Using Quantum ESPRESSO with PBEsol, I went through 12 single layers that contain selenium one at a time to find one with an electron affinity of 5.6 eV, within 0.1 eV. Here is the band gap for each candidate, taken from earlier calculations.

| candidate | band gap (eV) |
|---|---|
| HgSbSeS2 | 1.0 |
| Hf2Se3S | 0.5 |
| ZrSn2Se6 | 0.3 |
| GeSnBi4Se8 | 0.4 |
| W2MoSe6 | 1.6 |
| MgAl2Se4 | 1.3 |
| HfPtSe2S2 | 0.5 |
| Hf3Se5S | 0.8 |
| HfPtSe4 | 0.6 |
| AlIn2Se3 | 1.9 |
| Sn4TeSe3 | 0.6 |
| Sc2ZnSe4 | 1.0 |

Earlier results for single layers that contain selenium show that those with a larger band gap mostly have a smaller electron affinity. That guides which candidate to try.

I started with MgAl2Se4, which gives an electron affinity of 3.7 eV. Too low. Going to a smaller band gap, I picked GeSnBi4Se8 (0.4 eV), which gives 5.0 eV. The result is below the target, so the next candidate should have a smaller band gap. ZrSn2Se6 has 0.3 eV and comes out at 5.6 eV. So this crystal is the one, and no further candidates need checking.